Using MACE-MPA-0 in MACE, we work through 14 germanium-doped crystals that contain silicon, one at a time, in search of a substitution energy of 1.14 eV within 0.10 eV. Earlier calculations give the distance to the site's neighbours of each candidate, as the following table lists.

| candidate | crystal structure | defect | mean distance to neighbours (Å) |
|---|---|---|---|
| SmMn2Si2 | I4/mmm | Ge-doped, cell of 25 atoms | 2.4765 |
| SiO2 | P4_2/mnm | Ge-doped, cell of 24 atoms | 1.8828 |
| ZnCuAgSiTe4 | I-4 | Ge-doped, cell of 32 atoms | 2.6823 |
| W2Mo3Si3 | Ibam | Ge-doped, cell of 32 atoms | 2.5952 |
| In2Si2O7 | Fd-3m | Ge-doped, cell of 44 atoms | 1.9121 |
| Si2N2O | Cmc2_1 | Ge-doped, cell of 30 atoms | 1.8154 |
| TiMoSi | Ima2 | Ge-doped, cell of 24 atoms | 2.5848 |
| Mo3Si | Pm-3n | Ge-doped, cell of 32 atoms | 2.7773 |
| CoNi3Si4 | R3 | Ge-doped, cell of 32 atoms | 2.5967 |
| TiFe4Si3 | P4/mmm | Ge-doped, cell of 32 atoms | 2.4140 |
| WSi2 | I4/mmm | Ge-doped, cell of 27 atoms | 2.6460 |
| TaNbWSi6 | P2 | Ge-doped, cell of 36 atoms | 2.8380 |
| Si3N4 | I-43d | Ge-doped, cell of 28 atoms | 1.8510 |
| MgCu2SiSe4 | Pmn2_1 | Ge-doped, cell of 32 atoms | 2.4223 |

Earlier results establish a rule that holds for germanium-doped crystals that contain silicon: as the distance to the site's neighbours rises, the substitution energy mostly falls. This rule steers the search.

We calculate Ge-doped In2Si2O7 first and obtain 2.89 eV.

The value exceeds the target, so we move to Ge-doped TiMoSi, whose distance to the site's neighbours of 2.5848 Å is larger. It gives 0.73 eV.

A straight line through the last two results puts the target at a distance to the site's neighbours of about 2.4571 Å. Of the remaining candidates, Ge-doped SmMn2Si2 comes closest, with 2.4765 Å, and gives 0.34 eV.

The result for Ge-doped SmMn2Si2 goes against the rule of thumb and away from the target, showing that the distance to the site's neighbours does not settle the question alone. To bring the result up, we take a crystal with a smaller distance to the site's neighbours, namely Ge-doped TiFe4Si3 at 2.4140 Å. Its result is 1.20 eV.

This crystal meets the target of 1.14 eV, and the search stops.